The aim is a volume per atom of 10.91 Å³ for MnFeNi6 (P4/mmm), within 0.02 Å³, by changing the pressure. Each setting was calculated with MACE-MPA-0, using MACE. Since the calculations can only be done at 0, 2, 4 and 8 GPa, the question really comes down to which of these settings gets closest.

Starting at 0 GPa, the value is 11.30 Å³. The current result is too high, and pressure lowers the volume per atom. Putting those two together, the next setting to try was 4 GPa. It gave 11.09 Å³. If the value changed linearly, the target would be reached near 7.4 GPa. So the next run is at 8 GPa, the nearest setting available, giving 10.90 Å³. This is close enough to the target of 10.91 Å³, and the search ends after three runs.